We want the biaxial strain in the (110) plane at which AlP (zinc blende) has a mean nearest-neighbour distance of 2.3974 Å, within 0.0010 Å. To find it, runs are made with PBE in GPAW. A run may be requested at -1.2, 0, +1.2 and +2.4 %, but not at any other setting.

The search starts at 0 %. The result there is 2.3865 Å. The value so far is too low. Since stretching a crystal usually moves its atoms apart, the next setting to try is +2.4 %, which gives 2.4005 Å. The target lies between the results at 0 % and at +2.4 %, so the next run is at +1.2 %, between the two. It gives 2.3934 Å. No available setting meets the tolerance. The neighbouring settings +1.2 % and +2.4 % give results on either side of 2.3974 Å, and the closest is +2.4 %, at 2.4005 Å. Interpolating linearly between them, the target would be reached at roughly +1.9 %.